The target is a mean nearest-neighbour distance of 2.790 Å for BaAlSi (P-6m2), with a tolerance of 0.003 Å. The setting to be varied is the thickness of a film with (11-20) faces. All runs use PET-MAD-S 1.6 in UPET 0.3.1. Only the settings 4.3, 6.4, 8.6 and 10.7 Å can be computed. Values between them are not available.

A first calculation at 4.3 Å yields 2.754 Å. The value from the first run is too low. That run used the outermost setting, so nothing lies further in that direction. We therefore turn to 8.6 Å, and obtain 2.801 Å.

The target is enclosed by the runs at 4.3 Å and 8.6 Å. We therefore try 6.4 Å, between them, and obtain 2.791 Å. The result is close enough to 2.790 Å. The search is complete after three runs.